The aim of this part of the work was to locate the thickness of a film with (010) faces for which the surface energy of HfTiN (Cmmm) equals 2.826 J/m² within a tolerance of 0.007 J/m². The calculations were carried out with PBEsol in Quantum ESPRESSO 7.5. Since runs are possible only at 3.7, 7.5, 11.2 and 14.9 Å, the answer is restricted to these values.

An initial calculation at 11.2 Å yields 2.846 J/m².

With the value above the target and only one run available, we probed the dependence with a calculation at 14.9 Å, which gives 2.852 J/m².

The previous step took the value further from the target, and the next calculation was therefore made at 7.5 Å, on the other side. It yields 2.821 J/m².

The result is thus within the tolerance, and the search concluded after three runs in total.